For ZrNb5CN5 (P4mm), the strain along [001] under uniaxial stress is sought at which the volume per atom equals 11.256 Å³ to within 0.010 Å³. The runs use MACE-MPA-0 in MACE. Calculations can be done at -1.6, -0.8, 0, +0.8 and +1.6 % and at no other setting.

At −0.8 %, the first run gives 11.308 Å³. It is known that stretching a crystal usually gives it more volume. With the current value too high, the search continues at −1.6 %, which yields 11.262 Å³. This is within the tolerance, and the search ends.